The question is which of 16 crystals of space group P4mm has a mean nearest-neighbour distance of 2.32 Å, within 0.03 Å. I calculated candidates one at a time using PET-OMat-S in UPET.

I had the mean atomic mass for every candidate beforehand. Here it is:

```
candidate    mean atomic mass (u)
Cd3CoAgPd3                  102.9
TiVMnFe                      52.4
TaAlCoCu                     82.6
Ta2SeSN2                     83.5
InCuO2                       52.6
Ta3W3N4                     115.0
NbCr2RuC2                    53.7
MnCoNiCu                     59.0
Ni3Au5                      145.1
PtIrSiGe                    122.0
ZrTaCu2                      99.8
SrZrO3                       45.4
Mn3Co3Pt2                    91.5
TaAlRhRu                    103.0
MnFe2Ni5Pt4                 103.4
TiCoCuAg                     69.6
```

Among crystals of space group P4mm, a higher mean atomic mass has mostly gone with a larger mean nearest-neighbour distance in earlier results, so I let that guide which candidate to try.

The first candidate is InCuO2, and its mean nearest-neighbour distance comes out as 2.07 Å. To bring the value up I chose Ta2SeSN2, with a higher mean atomic mass (83.5 u). It gives 2.33 Å. This is the crystal I was looking for, so the search ends here.